The aim was to identify, among 15 crystals of space group Imm2, a crystal whose maximum zone-centre phonon frequency without LO shift is 210.10 cm⁻¹ to within 20.00 cm⁻¹, with each candidate calculated in turn by PBE in VASP.

The table below gives the known mean atomic mass for all candidates.

| candidate | mean atomic mass (u) |
|---|---|
| GaIn2As2P | 80.0 |
| BeCd2Se2S | 70.6 |
| Si8GeC | 30.9 |
| In3Sb2As | 110.5 |
| Nb2CS | 57.5 |
| AlGa2P2N | 40.4 |
| TiMoN2 | 43.0 |
| AlGa2As3 | 65.2 |
| Al5As4P | 46.6 |
| TaVP2 | 73.5 |
| GaB2As3 | 52.7 |
| GaIn2As3 | 87.4 |
| Al3AsP2 | 36.3 |
| MgZnCdO3 | 41.7 |
| Al3Sb2As | 66.6 |

Since earlier results for crystals of space group Imm2 show that a higher mean atomic mass mostly goes with a lower maximum zone-centre phonon frequency without LO shift, the candidates are chosen with this in mind.

For the first candidate, BeCd2Se2S, the calculation gives 467.01 cm⁻¹. Being too high, this led us to a candidate with a higher mean atomic mass, namely GaIn2As3 (87.4 u), for which the calculation gives 234.90 cm⁻¹. As the result is too high, In3Sb2As was taken next because of its higher mean atomic mass, 110.5 u, and it gives 197.09 cm⁻¹. As this value agrees with 210.10 cm⁻¹ within the tolerance, this is the crystal sought, and the search ends here.